This section asks what strain along [0001] under uniaxial stress brings the mean nearest-neighbour distance of BaSi2 (CdI2 type) to 2.724 Å. A tolerance of 0.001 Å applies, and the calculations use r2SCAN in VASP 6.6.1. Runs can be carried out at -2.4, -1.2, 0, +1.2 and +2.4 %, and at no other setting.

A first run at 0 % gives 2.731 Å. Because stretching a crystal usually moves its atoms apart, the search can respond to a value that is too high in a definite way. It continues with -1.2 %. That run gives 2.726 Å. The right direction is now known, but more is needed. The next run at -2.4 % gives 2.720 Å. A linear interpolation between the results for -2.4 % and -1.2 % reaches the target of 2.724 Å at about -1.6 %. That point lies between two available settings. Neither of them meets the tolerance. The closest result is 2.726 Å, for -1.2 %.